# Adjustment of biaxial strain in the (001) plane to reach a specified band gap for K4AlCuF8 (C2/m)

A target band gap of 1.25 eV for K4AlCuF8 (C2/m), within 0.01 eV, is approached by varying the biaxial strain in the (001) plane, with each run computed using PBEsol in GPAW. The search was confined to the discrete settings -3, -2, -1 and 0 %.

The first run, at 0 %, gives 1.13 eV. The value from the first run at an extreme setting was found to be too low, which left settings on one side only. −1 % was taken next and gave 1.17 eV.

Linear estimation based on the last two runs gives a setting of about −3.0 %. The run at −3 %, the closest available, results in 1.25 eV. The tolerance is therefore satisfied, and the search was completed after three runs.